Which strain along [001] under uniaxial stress brings the phonon-limited hole mobility at 300 K along the stress of C (diamond) to 4033.6 cm²/(V s), give or take 200.0 cm²/(V s)? The answer comes from PBEsol calculations in Quantum ESPRESSO. For the mobility, the bands were fitted to HSE06 in VASP, and the electron–phonon couplings come from a GGA in Quantum ESPRESSO. At present, the runs are limited to -3, -2, -1 and 0 %.

At 0 %, the starting run gives 2582.4 cm²/(V s). With the first run at an extreme setting and a result below the target, there is no room to go further out. The search continues with -2 % and obtains 6288.8 cm²/(V s). A straight line through the last two runs reaches the target at about -0.8 %. The nearest available setting is -1 %, which gives 4142.2 cm²/(V s). That result is close enough to 4033.6 cm²/(V s), and the search stops after three runs.